## The biaxial strain in the (001) plane required for a set volume per atom in Ti8BiO7 (Cmmm)

Exercise: at which biaxial strain in the (001) plane does the volume per atom of Ti8BiO7 (Cmmm) reach 12.97 Å³, within 0.03 Å³? We answer this with PBE calculations in Quantum ESPRESSO. Consider only -1.2, 0, +1.2 and +2.4 %, since runs at any other setting are not possible here.

At 0 %, the calculation yields 12.58 Å³. With the value too low, the next setting is chosen on the side indicated by the fact that stretching a crystal usually gives it more volume. This is +1.2 %, and the result is 12.78 Å³. From the last two runs, a linear estimate gives +2.3 %. The run at the nearest setting, +2.4 %, yields 12.98 Å³. Since this agrees with the target 12.97 Å³ within the tolerance, the search stops here.